### The volume per atom of Fe5Co2Ni2Pd (P4/mmm) as a function of pressure

My aim in this section is to find the pressure at which Fe5Co2Ni2Pd (P4/mmm) attains a volume per atom of 11.934 Å³, to within 0.030 Å³. The calculations were done with PET-OMat-S, using UPET 0.3.1. The available data are limited to the settings 0, 2, 4 and 6 GPa.

I started the search at 0 GPa, where the value comes out as 11.992 Å³. The search has so far produced a value that is too high. As pressure lowers the volume per atom, the setting to try next is 4 GPa. Its result is 11.658 Å³. Because 0 GPa and 4 GPa give results on opposite sides of the target, I next ran at 2 GPa, which lies between them, and found 11.843 Å³. Between 0 GPa and 2 GPa, which are adjacent among the available settings, the result passes through 11.934 Å³, but neither setting gives a value within the tolerance. I therefore report 0 GPa as the closest, with 11.992 Å³. Linear interpolation places the target at about 0.8 GPa.